## Screening crystals of space group C2 for a set band gap

The task is to find, among 17 crystals of space group C2, a crystal with a band gap of 2.77 eV give or take 0.20 eV. We work through the candidates one by one, using HSE06 in VASP. The crystal structures had been relaxed beforehand with PBE.

For every candidate, the mean atomic mass is known in advance and listed below.

```
candidate    mean atomic mass (u)
LiTaNbAgO6                     48
Si3SnS8                        38
ScInSi2O7                      30
HfSi2O6                        37
Li4ZrPbO6                      35
MgHfIn6O12                     54
CoCu2SnSe4                     78
Sc4SeS2O3                      37
Hf2GeO6                        58
Al2Ag2TeSe3                    79
TiSi2O6                        22
YScAl2In2N6                    42
ZrSi2O6                        27
Li2TaNbO6                      38
YScSi2O7                       27
Ga2AsP                         61
HfSn3O8                        55
```

Earlier results show that, for crystals of space group C2, the band gap is mostly smaller where the mean atomic mass is higher. This is the rule we use to pick candidates.

The search opens with ScInSi2O7, whose calculated band gap is 5.26 eV. The value lies above the target, so we turn to MgHfIn6O12, whose mean atomic mass of 54 u is higher. It comes out at 2.60 eV. After two runs, we have our answer: MgHfIn6O12, with 2.60 eV.